The aim is to find, among 15 crystals of space group C2/m, one with a band gap of 3.71 eV within 0.20 eV. Candidates are calculated one by one using mBJ in VASP. The crystal structures were relaxed beforehand with PBE. The mean atomic mass of each candidate is already known and is listed below.

```
candidate,mean atomic mass (u)
Lu6TaNbO14,70.35
NbAlO4,30.65
Ge6Te3Se2S,84.05
TiPt2SnS8,67.77
ScAlCu2O4,32.88
Sr4MgZnB4O12,30.70
ZrHf2SnS8,68.62
Ti3SiO8,24.97
TaAlO4,45.32
Sc5InN6,35.30
Sc6InN7,34.47
ScGaN2,35.67
InCu7O4,51.97
ScGaO3,32.54
SiGe3O8,31.16
```

Among crystals of space group C2/m, a higher mean atomic mass has mostly gone with a smaller band gap in earlier results. The search uses this to decide which candidate to try. The first candidate is Sr4MgZnB4O12, with a calculated band gap of 6.19 eV. Too high. The next choice is InCu7O4, whose mean atomic mass of 51.97 u is higher, and it yields 0.77 eV. Drawing a straight line through the two most recent results points to a mean atomic mass near 40.43 u. We therefore try ScGaN2 (35.67 u) and obtain 2.45 eV. The last result is short of the target, so the search moves to SiGe3O8, which has a lower mean atomic mass (31.16 u). It returns 3.62 eV. That matches the target within the tolerance, and the search stops.